### Search among crystals that contain tantalum for a specified Young's modulus

A crystal with a Young's modulus of 200 GPa, within 10 GPa, was searched for among 11 crystals that contain tantalum. To this end, the Young's modulus was computed with UPET 0.3.1, using PET-OMAD-S, for one candidate at a time.

Below, the formation energy known from earlier calculations is tabulated for each of the candidates.

| candidate | formation energy (eV/atom) |
|---|---|
| TaSi2Ge2C (Cm) | 0.288 |
| TaGaGeC (R3m) | 0.285 |
| ScTi6Ta (P-6m2) | 0.059 |
| ZrTaSi (Fmmm) | -0.727 |
| Ta8Au (I4/mmm) | -0.030 |
| HfTa2Si6 (C222) | -0.583 |
| TaNbN (Cm) | -1.083 |
| TaNbAl10 (R-3) | -0.212 |
| TaW2MoP4 (Cm) | -0.687 |
| HfTa4WC6 (P3m1) | -0.617 |
| ZrTa3C4 (Pm-3m) | -0.773 |

Among crystals that contain tantalum, a higher formation energy has been found in earlier results to go mostly with a lower Young's modulus, and the selection was guided accordingly. The first candidate was ScTi6Ta, for which a Young's modulus of 98 GPa was obtained. The value being below the target, the next candidate was TaNbAl10, which has a lower formation energy (-0.212 eV/atom). It gave 194 GPa. Since this result lies within the tolerance, the search was concluded with this crystal.